## Screening crystals that contain nitrogen by band gap

I look for a band gap of 3.17 eV, within 0.10 eV, among 13 crystals that contain nitrogen. The calculations are done with LDA in CP2K, one crystal at a time. The geometries used here come from an earlier relaxation with PBEsol, which is a different method.

I already know the mean atomic mass of all candidates. Here it is:

```
candidate             mean atomic mass (u)
ScGa3In2N6 (P31m)                     47.3
InAlN2 (I-42d)                        42.5
InBPN (P3m1)                          42.7
AlGa2In2N5 (Imm2)                     46.6
ScAlN2 (Cm)                           25.0
ScInN2 (P3m1)                         46.9
Al5InN6 (C2/m)                        27.8
Ga5InN6 (Cm)                          45.6
AlGa2In3As3N3 (P3m1)                  64.8
Si2GeN4 (Pm)                          26.4
GaInAsN (P3m1)                        68.4
GaAsN2 (P-4m2)                        43.2
Ti2CrN3 (Immm)                        31.6
```

I rely on a pattern seen earlier for crystals that contain nitrogen: those with a higher mean atomic mass mostly show a smaller band gap.

1. Starting with Si2GeN4, I get 3.86 eV.
2. Too high, then. I move to Ti2CrN3, whose mean atomic mass is higher at 31.6 u, and get 0.00 eV.
3. From a linear estimate based on the last two results, the target should lie near a mean atomic mass of 27.3 u. The closest remaining candidate is Al5InN6 (27.8 u). It gives 3.16 eV.

This is close enough to the target of 3.17 eV, so I stop here with this crystal after three runs.